This section searches 11 crystals that contain magnesium for a minimum direct gap of 0.838 eV within 0.100 eV, calculating one candidate after another with LDA in VASP.

For each candidate, the formation energy is available from earlier calculations. The values are these:

```
candidate,formation energy (eV/atom)
Mg2Pb3SeS4 (Imm2),-0.900
Mg5HgTe6 (P3m1),-0.719
MgCd3Te2Se2 (P3m1),-0.550
MgSnO3 (P4mm),-2.085
MgZn5Se6 (P3m1),-0.746
Mg2ZnO3 (P-3m1),-2.630
Mg3Pb5Te6Se2 (Cm),-0.511
MgZn4HgS6 (R3m),-0.864
Mg4PbSe5 (Imm2),-1.020
Ca2MgO3 (P-3m1),-3.252
Mg2IBr3 (P-6m2),-1.456
```

Among crystals that contain magnesium, a higher formation energy has in earlier results mostly gone with a smaller minimum direct gap. The choice of candidates follows this rule. The first candidate is Mg2Pb3SeS4, with a minimum direct gap of 0.946 eV. Too high. Next: MgZn4HgS6, with a higher formation energy (-0.864 eV/atom). Result: 0.964 eV. Deviation: the result for MgZn4HgS6 lies further from the target, although its formation energy suggested otherwise. The formation energy is not decisive by itself. The search is continued. Since the value lies above the target, Mg5HgTe6 is chosen for its higher formation energy of -0.719 eV/atom. It yields 0.807 eV. The tolerance is met, and this crystal is the one looked for. The search took three runs.